For Mo3Se5S (single layer), I searched for the biaxial strain in its plane that gives a band gap of 1.42 eV within 0.02 eV, using GFN1-xTB in tblite. The setting can only take the values -0.75, 0, +0.75 and +1.5 %.

First run, at +0.75 %: 1.19 eV. Too low. With a single point the direction is unknown, so a second run at -0.75 %: 1.41 eV. That is close enough to 1.42 eV to be within the tolerance, so no further runs are needed.